**Finding the biaxial strain in the (0001) plane that gives GaP (R-3m) a chosen volume per atom**

Our target is a volume per atom of 20.928 Å³ for GaP (R-3m), within 0.060 Å³. We vary the biaxial strain in the (0001) plane and calculate each setting with PBEsol in Quantum ESPRESSO 7.5. We restrict the search to 0, +1.2, +2.4 and +3.6 %, since these are the only settings at which a run is possible.

At 0 %, our first run yields 20.165 Å³. So far the result is too low. We know that stretching a crystal usually gives it more volume. This points us to +1.2 %, and the run there gives 20.547 Å³. The last two runs, joined by a straight line, put the target at about +2.4 %. We take +2.4 % as the nearest setting and find 20.967 Å³. That value lies close enough to the target, 20.928 Å³, and we stop after three runs.